The goal is to find the share of Cu replaced by Ag that gives Cu2O (Pn-3m) a density of 6.57 g/cm³, within 0.05 g/cm³. Calculations with PBE in VASP are used for this. We were limited to runs at 0, 25, 50, 75 and 100 %.

A first run is made at 100 %. It gives 6.91 g/cm³. A value above the target at the end of the range leaves only one direction open. The run with 75 % comes next and gives 6.74 g/cm³.

A linear estimate from the last two runs puts the target near 50 %. The closest setting I can use is 50 %. The result there is 6.55 g/cm³. The target of 6.57 g/cm³ is met within the tolerance. The search took three runs.

The next table summarizes the runs. Each row is one run, in the order it was made.

| share replaced (%) | density (g/cm³) |
|---|---|
| 100 | 6.91 |
| 75 | 6.74 |
| 50 | 6.55 |